Which of 12 crystals that contain tellurium has a density of 4.849 g/cm³, within 0.070 g/cm³? To answer this, the density is calculated for one candidate at a time with PET-OMat-S in UPET. For all candidates, the mean atomic mass is known already, as listed here.

```
candidate   structure  mean atomic mass (u)
BaZrTe3      P6_3/mmc                 122.3
Zn2TeSe           R3m                  84.3
Mg2Hg2Te3S       Pmm2                 108.1
Hg3TeSe2         P3m1                 147.9
Cd5TeS4         I-4m2                  81.8
BaFeSnTe4         I-4                 117.5
AlInAg2Te4        I-4                 108.5
Ge5Te3SeS          Cm                  85.7
ZnCd2HgTe4        I-4                 125.1
Mg4TeSe3        Pm-3m                  57.7
P2TeO8           Pnnm                  28.9
Zn2TeSe          P3m1                  84.3
```

Among crystals that contain tellurium, a higher mean atomic mass has mostly gone with a higher density in earlier results. The choice of candidate follows this.

First in line is Mg4TeSe3. Its calculated density is 4.268 g/cm³. Because the last result is too low, Cd5TeS4 is chosen next for its higher mean atomic mass, 81.8 u. It yields 4.849 g/cm³. This crystal is therefore the one sought, and the search ends.